Which of the crystals that contain germanium has the wanted minimum direct gap: work so far

The question is which of 9 crystals that contain germanium has a minimum direct gap of 4.52 eV, within 0.20 eV. We calculate the minimum direct gap with GLLB-SC in GPAW, one candidate at a time. The crystal structures were relaxed beforehand with PBEsol, a different method from the one used for these values. To guide the choice, the table gives the mean atomic mass of every candidate, which we already have.

```
candidate	structure	mean atomic mass (u)
SiGe	Imm2	50.36
GeC	wurtzite	42.32
GeSn3Te4	R3m	117.39
Ge2SiN4	I-42d	32.77
Ti3GeO8	P-4m2	28.69
NaLiTa2Ge2O10	C2	43.57
Cu2GeS3	Cc	49.32
GeS	R3m	52.34
HfSi4GeN8	F-43m	33.97
```

Earlier results for crystals that contain germanium show that those with a higher mean atomic mass mostly have a smaller minimum direct gap. We use this to guide the choice of candidates.

1. The first candidate is SiGe, and its minimum direct gap comes out as 1.48 eV.
2. That is too low, so the next candidate should have a lower mean atomic mass. We chose Ti3GeO8, whose mean atomic mass is 28.69 u, and it gives 4.44 eV.

The result lies close enough to 4.52 eV, which makes this crystal the one we wanted. The search ended after two runs.